This record addresses the following question: which of 12 crystals of space group P3m1 has an effective hole mass of 0.40 mₑ, within 0.05 mₑ? The effective hole mass is calculated for one candidate at a time with LDA (VWN) in FLEUR. Structural relaxation was carried out separately, with PBE+D3(BJ), before the properties were computed. Values of band gap from earlier calculations are available for all candidates and are shown here.

| candidate | band gap (eV) |
|---|---|
| PtSnS4 | 0.5 |
| Sn3SeS5 | 0.6 |
| Hf3Se2S4 | 0.3 |
| Ga3InSeS3 | 0.9 |
| Mo2TeSe3 | 0.5 |
| Ga4Te3S | 0.3 |
| ZrSeS | 0.3 |
| Be2AsI | 1.2 |
| CaClF | 4.5 |
| Be2PI | 1.4 |
| ZrSnSe2S2 | 0.3 |
| TiPBr | 1.1 |

The choice of candidate is guided by earlier results for crystals of space group P3m1: where the band gap is larger, the effective hole mass is mostly larger as well.

1. The first candidate is CaClF, with an effective hole mass of 2.18 mₑ.
2. As the result exceeds the target, the next candidate should have a smaller band gap. Be2AsI, with 1.2 eV, yields 0.41 mₑ.

This value lies within the tolerance, which identifies the crystal sought. The search stops after two runs.